A worked example: biaxial strain in the (0001) plane and the density of Ga2SbAs (R3m)

The task is to find the biaxial strain in the (0001) plane at which Ga2SbAs (R3m) has a density of 5.332 g/cm³. A result within 0.010 g/cm³ counts. We use PET-OMat-S in UPET 0.3.1. The available settings are -2.25, -1.5, -0.75 and 0 %. No values in between can be computed here.

The first run is at 0 %. It gives 5.185 g/cm³.

So far the value is too low. Since stretching a crystal usually lowers its density, the search moves to -0.75 %. That run gives 5.244 g/cm³.

That step helped, but not enough. We take the next one in the same direction, to -1.5 %. It returns 5.303 g/cm³.

The last step went the right way, but not far enough. So we go further, to -2.25 %. It gives 5.366 g/cm³.

None of the settings gives a result within the tolerance. The target of 5.332 g/cm³ is bracketed by the neighbours -2.25 % and -1.5 %. Of these, -1.5 % comes closest, with 5.303 g/cm³. If we join the two results by a straight line, the target sits at about -1.85 %.